Calculations at the PET-OMat-S level in UPET were used to locate the strain along [100] under uniaxial stress at which ZrTi3O8 (Pm) attains a uniaxial stress of 0.4 GPa, to within 0.1 GPa. Runs can be carried out only at -2, -1, +1 and +2 %, with no intermediate settings.

We began at −1 %, which yields −0.4 GPa. It is known that more stretching needs more tensile stress. As the value reached so far is too low, the search moves to the side this points to, where +1 % gives 0.4 GPa. This agrees with the target of 0.4 GPa within the tolerance, and the search therefore ends here.